### Number of layers as a handle on the electron affinity of WSe2 (P6_3/mmc)

Here's the question: at which number of layers does the electron affinity of WSe2 (P6_3/mmc) reach 3.92 eV, to within 0.01 eV? We answer it with rVV10 calculations in the unnamed code. Here the choice is fixed in advance: a run is possible at 1, 2, 3 and 5 layers and at no other setting.

At 5 layers, the first calculation comes out at 3.98 eV. Look at where we started: an end of the range, and the value was already too high. Only one direction is left, so we go to 3 layers, which gives 3.92 eV. Here the result is inside the tolerance, and the search is done after two runs.